I want to find which of 11 crystals of four elements has a formation energy of −0.40 eV/atom, within 0.09 eV/atom. I calculate the formation energy for one candidate at a time with mBEEF in VASP.

I collected the volume per atom of the candidates from earlier calculations:

```
candidate,volume per atom (Å³)
TaNbGa2O8 (P2),10.662
MgSiSbAs (I2_12_12_1),26.503
MgZrTiO5 (Cmc2_1),12.364
LuScIn2N4 (P2/m),12.555
Cs8TeSeS2 (C2/m),51.443
TaNb4C2N3 (P-6m2),10.919
Al2SnPbO6 (P4/mmm),10.344
Zr2TiNbN2 (Amm2),14.323
Al2CuAgTe4 (I-4),28.701
Al2In4Sb5P (P3m1),31.472
Ca2NiPtO6 (P-3m1),12.369
```

I go by a trend among crystals of four elements: a larger volume per atom usually comes with a higher formation energy. Starting with Ca2NiPtO6, I get a formation energy of −1.76 eV/atom. That is too low, so next is a crystal with a larger volume per atom: Al2CuAgTe4, at 28.701 Å³. It gives −0.46 eV/atom. This is within tolerance, so the search ends here after two runs.